**A crystal with a prescribed minimum direct gap from among crystals of three elements**

Which of 11 crystals of three elements reaches a minimum direct gap of 4.972 eV, within 0.200 eV? To answer this, I computed the minimum direct gap of one candidate at a time with HSE06@PBE in GPAW. For the geometries, I used structures relaxed beforehand with a different method, r2SCAN. For all candidates the mean atomic mass is available beforehand. I list it in the following table.

| candidate | structure | mean atomic mass (u) |
|---|---|---|
| ZnSiO3 | R-3c | 28 |
| InAlN2 | I-42d | 42 |
| Pb3TeSe2 | Immm | 151 |
| Mg2PCl | P-6m2 | 29 |
| Ba2BeN2 | I4/mmm | 62 |
| Ga6SbAs5 | P31m | 76 |
| CaWO4 | I4_1/a | 48 |
| NaAuTe4 | P2/c | 122 |
| BNO4 | P3_121 | 15 |
| MgZrO3 | Cm | 33 |
| GaInN2 | P3m1 | 53 |

Within crystals of three elements, earlier calculations show that the minimum direct gap mostly moves against the mean atomic mass, such that a higher mean atomic mass means a smaller minimum direct gap. The search followed this trend.

I began with Ga6SbAs5 and found a minimum direct gap of 0.842 eV.

With the result too low, I selected BNO4, which has a lower mean atomic mass of 15 u. It yielded 7.942 eV.

Drawing a straight line through the two most recent points, I expect the target at a mean atomic mass of roughly 41 u. I therefore calculated InAlN2, whose mean atomic mass of 42 u is the closest left, and obtained 2.490 eV.

A straight line through the last two results puts the target at a mean atomic mass of about 30 u. Of the remaining candidates, Mg2PCl comes closest, at 29 u, and it gave 2.043 eV.

With Mg2PCl, the value went the wrong way, despite the rule of thumb. I conclude that the mean atomic mass is not all that counts, and I continued with the remaining candidates. With the result too low, I selected ZnSiO3, which has a lower mean atomic mass of 28 u. It yielded 4.979 eV.

This crystal is therefore the one I was looking for.